The question was at which strain along [001] under uniaxial stress the density of BaCaTi2O6 (P4/mmm) comes to 5.150 g/cm³, within 0.005 g/cm³. We answered it with PET-OMAD-S calculations in UPET 0.3.1. The calculations are limited to -2, -1, 0, +1 and +2 %.

The starting point was 0 %, which gave 5.134 g/cm³. So far the result is too low. It is known that stretching a crystal usually lowers its density. The search therefore moves to -1 %. There the value is 5.160 g/cm³. The search ends without a suitable setting. The neighbouring settings -1 % and 0 % bracket the target of 5.150 g/cm³. Both results lie outside the tolerance. The nearer result is 5.160 g/cm³, obtained at -1 %. Linear interpolation places the target at about -0.6 %.